This search covers 9 crystals that contain zirconium. The aim is an elastic constant C12 of 173.0 GPa, with a tolerance of 4.0 GPa, and the elastic constant C12 is computed with rigid-ion Morse in LAMMPS for one candidate at a time. Earlier calculations already give the mean nearest-neighbour distance for every candidate. These values are collected here.

```
candidate             mean nearest-neighbour distance (Å)
Ba2SrZrTi2O9 (P-3m1)                                 2.16
Ba2ZrO4 (I4/mmm)                                     2.27
CaZrAl2O6 (P4/mmm)                                   1.97
ZrGe2O6 (P-31m)                                      1.90
BaSr2Zr3O9 (P4/mmm)                                  2.26
Ba4ZrSn3O12 (Im-3m)                                  2.23
Ba3ZrTi2O9 (P-3m1)                                   2.17
ZrTiZn2O6 (R3)                                       1.98
ZrTiO4 (R-3m)                                        2.14
```

A useful guide comes from earlier results for crystals that contain zirconium: where the mean nearest-neighbour distance is larger, the elastic constant C12 is mostly lower. The first candidate is Ba4ZrSn3O12, and its elastic constant C12 comes out as 95.2 GPa. Since the value is too low, we picked ZrTiZn2O6, which has a smaller mean nearest-neighbour distance of 1.98 Å. The result is 124.4 GPa. This falls short of the target. A candidate with a smaller mean nearest-neighbour distance is needed, and ZrGe2O6, with a mean nearest-neighbour distance of 1.90 Å, gives 173.4 GPa. That matches the target of 173.0 GPa within the tolerance, and the search ends after three runs.